### The formation energy of crystals of space group Cm that contain sulfur: a search for a wanted value

Which of these 10 crystals of space group Cm that contain sulfur has a formation energy of -0.3597 eV/atom, within 0.0300 eV/atom? To find out, we calculate the formation energy candidate by candidate, with LDA in CP2K.

Before starting, it helps to recall the mean nearest-neighbour distance of the candidates, known from earlier calculations:

| candidate | mean nearest-neighbour distance (Å) |
|---|---|
| Sn4Se5S3 | 2.6199 |
| Mg7HgSe2S6 | 2.4608 |
| Ge2Bi2Te3S2 | 2.6458 |
| MgZn2CdS4 | 2.3449 |
| Zn4Se3S | 2.3617 |
| Cu2GeS3 | 2.2142 |
| ZnHg3Te2SeS | 2.5436 |
| Cd5PbSe3S3 | 2.5535 |
| Sn3Se4S2 | 2.6283 |
| Ga4Se3S | 2.3925 |

To choose among the candidates, we use a trend seen in earlier results for crystals of space group Cm that contain sulfur: those with a larger mean nearest-neighbour distance mostly show a higher formation energy. We start the search with Ga4Se3S and obtain -0.6127 eV/atom. This is too low, so we turn to a crystal with a larger mean nearest-neighbour distance: Mg7HgSe2S6, whose mean nearest-neighbour distance is 2.4608 Å. It gives -1.2241 eV/atom. The calculation for Mg7HgSe2S6 moved away from the target. This shows that the mean nearest-neighbour distance is not the only thing that counts, and we continue. We are below the target, and a crystal with a larger mean nearest-neighbour distance comes next: Sn3Se4S2, at 2.6283 Å. Its result is -0.3706 eV/atom. Since this falls within the tolerance, this crystal is the answer, found after three runs.